Find the strain along [010] under uniaxial stress for which the volume per atom of Hf2TeSeS2 (Pm) equals 23.94 Å³, within 0.01 Å³. The calculations use PBE+D3(BJ) and run in VASP. The allowed settings are -1.5, -1, -0.5 and 0 %. We cannot run a calculation at any other setting.

The first run is at 0 %. It gives 24.09 Å³. The value so far is too high. We know that stretching a crystal usually gives it more volume. So the next setting is -0.5 %, on the side this points to. It gives 24.04 Å³.

Draw a straight line through the last two results. It meets the target near -1.50 %. We run at -1.5 %, the closest setting. The result is 23.94 Å³. The result lies within the tolerance. We are done after three runs.